We look for the pressure at which ZrSnS2 (R-3m) has a density of 5.345 g/cm³, within 0.010 g/cm³. The runs use PBEsol in VASP 6.6.1. Only the following settings are available for calculation: 0, 0.5, 1 and 2 GPa.

The first run, at 0 GPa, gives 5.292 g/cm³.

The value so far is too low. Since pressure raises the density, the next run uses 0.5 GPa. It gives 5.345 g/cm³.

The tolerance is met, so no further run is needed.